The target is a volume per atom of 14.910 Å³ for SnSiO4 (P2). A deviation of up to 0.020 Å³ is acceptable. We change the strain along [100] under uniaxial stress and calculate with MACE-MPA-0 in MACE 0.3.16. Only the following settings can be chosen for a run: -1.5, 0, +1.5 and +3 %.

We begin at -1.5 %. The first run gives 14.726 Å³. The current value is too low. Here the physics helps, since stretching a crystal usually gives it more volume. The next setting is therefore +1.5 %. It gives 14.870 Å³. A straight line through the two latest points crosses the target at roughly +2.3 %. So we go to +3 %, the nearest setting. This gives 14.947 Å³. We are left with two neighbouring settings, +1.5 % and +3 %. Their results enclose the target, 14.910 Å³. Still, neither is close enough. The best we have is +3 %, which gives 14.947 Å³. A linear estimate puts the target at about +2.3 %.